To find the pressure that brings the band gap of Ti2AlAuO6 (Pmm2) to 0.779 eV within 0.030 eV, runs with PBE in GPAW are made at several settings. Before these calculations, the structures were relaxed with another method, PBEsol. Runs could be performed at 0, 5, 10 and 15 GPa and at no other settings.

A first calculation at 10 GPa gives 0.951 eV.

With the result too high and no direction yet known, a second run is made at 0 GPa, giving 1.387 eV.

By a linear estimate from the last two runs, the target lies at about 13.9 GPa. At 15 GPa, the nearest setting available, the value is 0.784 eV.

The result falls within the tolerance, which concluded the search.